Finding the biaxial strain in the (001) plane that gives FeP2 (Pnnm) a target density

The question is at which biaxial strain in the (001) plane the density of FeP2 (Pnnm) reaches 5.02 g/cm³, within 0.01 g/cm³. This is answered by calculations with MACE-MPA-0 in MACE 0.3.16. Only a fixed set of settings can be used for the runs, namely 0, +1.5, +3 and +4.5 %.

The initial run was done at 0 % and yields 5.18 g/cm³. The value so far is too high. Since stretching a crystal usually lowers its density, the next run uses +3 %, which gives 5.02 g/cm³. The result is close enough to the target of 5.02 g/cm³, and two runs were needed in total.